Using VASP with G0W0@PBEsol, we locate the pressure at which GaAlN2 (Pmn2_1) reaches a minimum direct gap of 4.472 eV to within 0.010 eV. The crystal structures come from a prior relaxation with PBEsol. The available settings are limited to 0, 2, 4 and 6 GPa.

We start at 0 GPa and obtain 4.370 eV. The result at the extreme setting lies below the target, which leaves settings on a single side. Of these, 4 GPa is the next to run, and it returns 4.563 eV. From a straight line through the two most recent runs, the target lies at roughly 2.1 GPa. At 2 GPa, the closest available setting, we find 4.469 eV. The result meets the target of 4.472 eV within the tolerance, so the search stops after three runs.